Among 11 crystals of space group P-4m2, we looked for a crystal whose band gap came to 1.0 eV, to within 0.1 eV, running BLYP in SIESTA for one candidate at a time. Before any of this, the crystal structures had been relaxed with PBEsol.

This was the mean atomic mass we already knew for each candidate:

| candidate | mean atomic mass (u) |
|---|---|
| HfTiO4 | 48 |
| TaAlO4 | 45 |
| HfSnO4 | 60 |
| NbFeCo3Cu3 | 65 |
| GaAlSb2 | 85 |
| YTaO4 | 56 |
| GaAlN2 | 31 |
| NbCo3Cu3Os | 81 |
| NbCo3Cu3Ru | 70 |
| La2MnCoSi2 | 75 |
| V2Cu3Ir3 | 109 |

We relied on a trend from earlier results for crystals of space group P-4m2: a higher mean atomic mass mostly came with a smaller band gap.

We picked HfTiO4 to start with, and it came out at 2.4 eV. The value was too high. Next came NbCo3Cu3Ru, a crystal with a higher mean atomic mass (70 u), and it gave 0.0 eV. The linear estimate from the last two results gave a mean atomic mass of about 61 u for the target. Nearest among the rest was HfSnO4, at 60 u, with a result of 1.9 eV. A straight line through the last two results put the target at a mean atomic mass of about 65 u. Of the crystals left, NbFeCo3Cu3 came nearest, with 65 u, and it gave 0.0 eV. We stopped the search without a match. Going by the rule that guided it and what we had already computed, the mean atomic mass had to land between 60 u and 65 u to reach 1.0 eV. No candidate we hadn't tried yet sat in that window. Of everything we ran, HfSnO4 came closest, with 1.9 eV.